For AlGa3O6 (Cm), the biaxial strain in the (010) plane was sought at which the minimum direct gap equalled 4.704 eV to within 0.009 eV. All runs used HSE06@PBE in GPAW 26.7.0. All calculations used structures previously relaxed at the PBEsol level. Runs were possible only at -2.25, -1.5, -0.75 and 0 %.

The first run, at 0 %, gave 4.636 eV.

Since the first run was already at the limit of the range and gave too low a value, the remaining settings all lay in one direction. -1.5 % was selected next. Result: 4.768 eV.

By linear estimate from the two latest runs, the target lay near -0.77 %. The next run used -0.75 % and gave 4.707 eV.

This satisfied the target value, 4.704 eV, within the tolerance. The search was stopped after three runs.